# Finding the biaxial strain in the (001) plane that gives ZrHfN2 (P4/mmm) a chosen volume per atom

Task: find the biaxial strain in the (001) plane that brings the volume per atom of ZrHfN2 (P4/mmm) to 11.556 Å³. The result may deviate by 0.020 Å³. We compute with PBEsol in VASP 6.6.1. Only the following settings can be computed: -0.8, 0, +0.8 and +1.6 %.

The first run is at +0.8 %. It gives 11.708 Å³. The value so far is too high. We know that stretching a crystal usually gives it more volume. The next setting is therefore -0.8 %. It gives 11.417 Å³. Draw a straight line through the last two points. It meets the target near -0.04 %. At 0 %, the closest setting, we get 11.563 Å³. That lies within the tolerance. The search took three runs.